**Ba3ZrTi2O9 (Pmm2): finding the strain along [001] under uniaxial stress that gives a chosen transverse strain**

I looked for the strain along [001] under uniaxial stress at which Ba3ZrTi2O9 (Pmm2) has a transverse strain of -0.190 %, allowing 0.040 % either way, and used r2SCAN in VASP 6.6.1 for every run. The settings are limited to -2, -1, +1 and +2 %, so any run has to use one of them.

I began with a run at -1 % and got 0.215 %. At this point the result was too high. It is known that a crystal that is stretched in one direction usually shrinks across it, and that told me which side to search on. The next setting was +2 %, with a result of -0.417 %. Drawing a straight line through the last two results, I expected the target near +0.9 %. The closest setting I could use was +1 %, which gave -0.208 %. Since this lies within the tolerance, no further runs were needed. The search took three runs in total.